## Setting the density of Ge (diamond) by adjusting the biaxial strain in the (111) plane

The density of Ge (diamond) should come to 5.231 g/cm³, within 0.020 g/cm³. Runs with PBE in VASP search for the biaxial strain in the (111) plane that gives it. We can run at -2, -1, 0, +1 and +2 % only.

The search starts at 0 %, which gives 5.054 g/cm³. The current result is too low. This points to -1 %, because stretching a crystal usually lowers its density, and the run at -1 % gives 5.134 g/cm³. A straight line through the two latest runs hits the target at about -2.2 %. At -2 %, the nearest available setting, the result is 5.220 g/cm³. The target, 5.231 g/cm³, is reached within tolerance, so the search ends here after three runs.